I searched for the thickness of a film with (110) faces at which the band gap of AgGaS2 (I-42d) comes to 1.569 eV, with a tolerance of 0.030 eV, running PBE in CP2K. The only settings I can do runs at are 4.1, 6.1, 8.2 and 10.2 Å.

I started at 4.1 Å and got 2.469 eV. With the first run placed at one end of the range of settings and its result too high, all remaining candidates lie on a single side. Among them, 8.2 Å comes next, and it gives 1.642 eV.

Right direction, not far enough. Going on to 10.2 Å gives 1.571 eV. That falls inside the tolerance, and the search took three runs in total.

If it helps, all the runs mentioned above are collected below, oldest first.

| thickness (Å) | band gap (eV) |
|---|---|
| 4.1 | 2.469 |
| 8.2 | 1.642 |
| 10.2 | 1.571 |